The question is which of 12 films that contain selenium has a minimum direct gap of 0.720 eV, within 0.070 eV. It is answered by calculating the minimum direct gap of the candidates one by one, with LDA in VASP 6.6.1. Before the search is started, the known values of mean nearest-neighbour distance for the candidates are listed, taken from earlier calculations.

```json
[
  {"candidate": "Ag2Se(100)", "crystal structure": "Cmcm", "film": "9.0 Å", "mean nearest-neighbour distance (Å)": 2.547},
  {"candidate": "SnPbSe2(110)", "crystal structure": "–", "film": "9 Å, Sn at the surface", "mean nearest-neighbour distance (Å)": 2.807},
  {"candidate": "BeSe(110)", "crystal structure": "zinc blende", "film": "5.4 Å", "mean nearest-neighbour distance (Å)": 2.154},
  {"candidate": "Zn4SeS3(11-20)", "crystal structure": "P3m1", "film": "3.8 Å", "mean nearest-neighbour distance (Å)": 2.233},
  {"candidate": "Bi2SeO2(101)", "crystal structure": "I4/mmm", "film": "11.0 Å", "mean nearest-neighbour distance (Å)": 2.344},
  {"candidate": "Pb5SeS4(110)", "crystal structure": "I4/mmm", "film": "8.8 Å", "mean nearest-neighbour distance (Å)": 2.859},
  {"candidate": "Zn2TeSe(11-20)", "crystal structure": "P3m1", "film": "6.1 Å", "mean nearest-neighbour distance (Å)": 2.419},
  {"candidate": "MgSnSeS(11-20)", "crystal structure": "R3m", "film": "3.9 Å", "mean nearest-neighbour distance (Å)": 2.484},
  {"candidate": "Sb4Te5Se(110)", "crystal structure": "C2/m", "film": "7.1 Å", "mean nearest-neighbour distance (Å)": 2.768},
  {"candidate": "InTlSe2(101)", "crystal structure": "I4/mcm", "film": "5.1 Å", "mean nearest-neighbour distance (Å)": 2.702},
  {"candidate": "Zn4CdSe5(100)", "crystal structure": "I-4m2", "film": "8.0 Å", "mean nearest-neighbour distance (Å)": 2.397},
  {"candidate": "CdPbTeSe(11-20)", "crystal structure": "R3m", "film": "4.2 Å", "mean nearest-neighbour distance (Å)": 2.679}
]
```

Among films that contain selenium, a larger mean nearest-neighbour distance has mostly been found together with a smaller minimum direct gap in earlier results. The search is guided by this rule.

The calculation is first made for SnPbSe2(110), giving 0.807 eV. A larger mean nearest-neighbour distance should bring the value down, so Pb5SeS4(110) is chosen, with 2.859 Å. Its result is 0.684 eV. This crystal is therefore the one that was looked for, and the search is complete.